Problem: find the strain along [001] under uniaxial stress for which the volume per atom of BaFe2S4 (I4/m) equals 18.539 Å³ within a tolerance of 0.009 Å³. Calculations use LDA in GPAW. Consider only -1.5, -1, -0.5 and 0 %, since runs at any other setting are not possible here.

Start with 0 %. The result is 18.713 Å³. The value so far is too high. Since stretching a crystal usually gives it more volume, the next setting is −0.5 %. It gives 18.652 Å³. Drawing a straight line through the last two results puts the target near −1.43 %. The closest setting available is −1.5 %. It gives 18.539 Å³. The result is within the tolerance of the target value, so no further run is needed. The search took three runs.